Using PBEsol in Quantum ESPRESSO, I looked for the biaxial strain in the (0001) plane that brings the elastic constant C33 of MgGeN2 (P3m1) to 286.9 GPa, to within 2.0 GPa. Keep in mind that we can run it at -0.75, 0, +0.75 and +1.5 %, and at no other setting.

Starting at 0 %, the result was 275.6 GPa. This is below the target, but a single run doesn't show which way to move. A second run at -0.75 % gave 287.8 GPa. That meets the target within the tolerance, so there was no need to go further. In all, the search used two runs. An interpolation between the runs suggests that exactly 286.9 GPa would be reached near -0.695 %.